This search uses PBE in SIESTA to find out at which strain along [110] under uniaxial stress the uniaxial stress of ZnO (zinc blende) comes to −2.086 GPa, within 0.200 GPa. For this, the options are -2.4, -1.2, +1.2 and +2.4 %, with nothing outside that list.

Run one is at −1.2 % and comes out at −1.486 GPa. So far the result is too high, and more stretching needs more tensile stress. That points to −2.4 %, and the run there gives −2.639 GPa. The search ends without a match. The target of −2.086 GPa falls between the results for the neighbouring settings −2.4 % and −1.2 %, and both miss the tolerance. −2.4 % comes closest with −2.639 GPa. Interpolating linearly puts the target at roughly −1.8 %.